### FeCo3 (Pmm2): biaxial strain in the (001) plane required for a target density

Calculations with PBEsol in SIESTA serve to find the biaxial strain in the (001) plane at which the density of FeCo3 (Pmm2) equals 9.087 g/cm³ within 0.009 g/cm³. Calculations are available only at -1, -0.5, 0, +0.5 and +1 %.

A first calculation at 0 % gives 9.107 g/cm³.
The value so far is too high. Since stretching a crystal usually lowers its density, the next setting is +0.5 %, which gives 9.064 g/cm³.
Between the neighbouring settings 0 % and +0.5 % the value passes through the target of 9.087 g/cm³, but neither result is within the tolerance. Of the two, 0 % comes closest, with 9.107 g/cm³. Interpolating linearly, the target would be reached near +0.23 %.